Setting the biaxial strain in the (100) plane to obtain a given volume per atom for GeO2 (rutile)

To find where the volume per atom of GeO2 (rutile) equals 9.868 Å³ within 0.010 Å³, we vary the biaxial strain in the (100) plane and calculate each setting with PBE in GPAW. We compute this quantity only at 0, +0.8, +1.6 and +2.4 %.

At 0 %, the calculation yields 9.769 Å³.

The value so far is too low. Since stretching a crystal usually gives it more volume, the next run uses +1.6 %, which gives 9.906 Å³.

From a linear estimate, the target lies at about +1.16 %. The nearest setting we can use is +0.8 %, and it yields 9.836 Å³.

Neither +0.8 % nor +1.6 % yields a result within the tolerance, although the target of 9.868 Å³ lies between them. We report +0.8 % as the closest, with 9.836 Å³, and a straight line through both results meets the target at about +1.17 %.